Goal: find, among 13 films with (10-10) faces, a crystal with a surface energy of 0.53 J/m², within 0.08 J/m². We run SevenNet-l3i5 in SevenNet 0.13.0 on one candidate at a time. Let's start from what we have: the mean nearest-neighbour distance of every candidate, known from earlier calculations.

```
candidate          crystal structure    film  mean nearest-neighbour distance (Å)
CoNiAs2(10-10)                 P-3m1   9.4 Å                                2.354
Al2Co3Cu3(10-10)                R-3m   5.8 Å                                2.352
In6SbAs3P2(10-10)               P31m   6.4 Å                                2.608
LaInPd2(10-10)              P6_3/mmc   4.0 Å                                2.771
MgTe(10-10)                   P6_3mc   4.0 Å                                2.733
GaAs(10-10)                 wurtzite   3.5 Å                                2.401
Mn3Ir(10-10)                P6_3/mmc   4.5 Å                                2.493
Ti2GaC(10-10)               P6_3/mmc  13.2 Å                                2.257
Si5SnC6(10-10)                  P31m   4.8 Å                                1.836
HfN(10-10)                 NiAs type   5.4 Å                                2.188
Zr2TiN3(10-10)                 P-3m1   5.5 Å                                2.063
CdTe(10-10)                 wurtzite  12.1 Å                                2.822
ZnO(10-10)                  wurtzite   8.4 Å                                1.931
```

So to pick the next candidate, we lean on what earlier results show for films with (10-10) faces: those with a larger mean nearest-neighbour distance mostly have a lower surface energy.

The first candidate is Si5SnC6(10-10), which gives 2.44 J/m². Since the result is above the target, we pick In6SbAs3P2(10-10) with its larger mean nearest-neighbour distance of 2.608 Å. That gives 0.48 J/m². So the search stops here: this crystal is the one, found after two runs.